Our goal here: a lattice parameter b of 3.253 Å for WMoAs2P2 (Cm), within 0.001 Å, by choosing the right share of As replaced by Te. All runs are done with PET-MAD-S 1.6 in UPET. Runs can only be done at the following settings: 0, 8.33, 12.5 and 25 %.

The first run, at 8.33 %, gives 3.261 Å. We are above the target and do not yet know which way to go, so we also run at 0 %. That gives 3.253 Å. This is within the tolerance of the target, so the search stops here.